Biaxial strain in the (0001) plane needed to reach a target mean nearest-neighbour distance in LiOsO3 (R-3c)

We look for the biaxial strain in the (0001) plane at which the mean nearest-neighbour distance of LiOsO3 (R-3c) equals 1.8614 Å, allowing a tolerance of 0.0060 Å. The answer comes from calculations with r2SCAN in the unnamed code. Keep in mind that runs exist only for -3, -1.5, 0, +1.5 and +3 %, so the answer must be one of these settings.

The first run, at 0 %, gives 1.9086 Å. Because stretching a crystal usually moves its atoms apart, a result that is too high tells us which side to search on. The next run uses -1.5 % and gives 1.8789 Å. The last two results, joined by a straight line, reach the target at about -2.4 %. Taking the nearest available setting, -3 %, gives 1.8514 Å. Between -3 % and -1.5 %, two adjacent settings, the computed value passes 1.8614 Å, but neither result is within the tolerance. -3 % is the closer one, with 1.8514 Å. Interpolating linearly, the target would be reached at about -2.5 %.